### Setting the mean nearest-neighbour distance of Ti3NbSi2Ge2 (Pmmm) by pressure

This search finds the pressure that gives Ti3NbSi2Ge2 (Pmmm) a mean nearest-neighbour distance of 2.604 Å, within 0.003 Å. Each run is a PBEsol calculation in CP2K 2026.2. The accessible settings are limited to 0, 4, 8 and 16 GPa.

Starting at 16 GPa, the value is 2.554 Å. The current value is too low, and pressure usually brings the atoms closer together. This points to 8 GPa as the next setting. It gives 2.578 Å. A straight line through the two latest results meets the target near -0.7 GPa, so the next run uses 0 GPa and gives 2.606 Å. This matches the target within the tolerance. The search ends here, after three runs.

The runs, in the order performed, are as follows.

| pressure (GPa) | mean nearest-neighbour distance (Å) |
|---|---|
| 16 | 2.554 |
| 8 | 2.578 |
| 0 | 2.606 |